This entry records a search for the share of Si replaced by Ge at which SiO2 (P4_12_12) attains a band gap of 4.6 eV to within 0.1 eV, using PBE in GPAW. The geometries are taken from an earlier relaxation carried out with PBEsol. For this question the available runs cover 0, 25, 50, 75 and 100 % only.

At 25 %, the starting point, the calculation yields 4.9 eV. This is too high, and since a single run does not show which way to go, a second one is made at 50 %, giving 4.4 eV. The search ends without a setting inside the tolerance. The target of 4.6 eV lies between the results for 25 % and 50 %, which are neighbours among the available settings, but both miss it. The closest is 50 %, with 4.4 eV. Interpolating linearly between them places the target at roughly 40 %.